**Finding the biaxial strain in the (001) plane at which SiGe5N8 (I-4) reaches a target mean nearest-neighbour distance**

We want a mean nearest-neighbour distance of 1.8148 Å for SiGe5N8 (I-4), within 0.0010 Å. The setting to change is the biaxial strain in the (001) plane. All runs are MACE-MPA-0+D3(BJ) calculations in MACE. The available settings are -3, -1.5, 0, +1.5 and +3 %. Runs at any other setting are not possible.

We begin with -1.5 % and obtain 1.8109 Å. From physics we know that stretching a crystal usually moves its atoms apart. The current value is too low, so we move to +1.5 %. The result is 1.8204 Å. By a straight line through the last two runs, the target lies near -0.3 %. The nearest setting is 0 %. It yields 1.8149 Å. It is within the tolerance. So three runs were enough to reach the target.